Using vdW-DF-cx in SIESTA 5.4.2, I looked for the strain along [110] under uniaxial stress that brings the transverse strain of BaCu2S2 (I4/mmm) to -0.20 %, to within 0.05 %. I should say that runs are possible at -1.5, -0.75, +0.75 and +1.5 % and at nothing in between.

Starting at -0.75 %, the result was 0.23 %. Up to now the value is too high. It is known that a crystal that is stretched in one direction usually shrinks across it. Following that, the search moves on to +1.5 %, where the result is -0.46 %. Going by a straight line through the last two points, the target should be reached near +0.65 %. The nearest available setting, +0.75 %, gave -0.23 %. That meets the target within the tolerance, so there was no need to go further. In all, the search used three runs.